Worked exercise: searching crystals of space group C2/m that contain oxygen for a given maximum zone-centre phonon frequency without LO shift

The task is to find, among 11 crystals of space group C2/m that contain oxygen, one whose maximum zone-centre phonon frequency without LO shift is 601 cm⁻¹ to within 20 cm⁻¹. Each candidate is calculated in turn with PBEsol in VASP.

The table below lists the mean nearest-neighbour distance for each candidate, taken from earlier calculations.

```
candidate	mean nearest-neighbour distance (Å)
KHgO	2.397
Sc2Ge2O7	1.810
ZrSi2GeO8	1.829
LaAgW2O8	1.925
LiCuO2	1.899
Rb2CuAuO2	2.188
Tl2CuAuO2	2.084
TaAlO4	1.868
Ca2TaBiO6	2.090
TaPb2BiO6	2.130
Y2Si2O7	1.746
```

For crystals of space group C2/m that contain oxygen, earlier results suggest that the maximum zone-centre phonon frequency without LO shift tends to be lower when the mean nearest-neighbour distance is larger. We let this guide the search.

For the first candidate, TaPb2BiO6, we obtain a maximum zone-centre phonon frequency without LO shift of 743 cm⁻¹.

The result is above the target. The next candidate should have a larger mean nearest-neighbour distance, so we take Rb2CuAuO2 (2.188 Å) and obtain 607 cm⁻¹.

We have found the crystal we were looking for, which ends the search.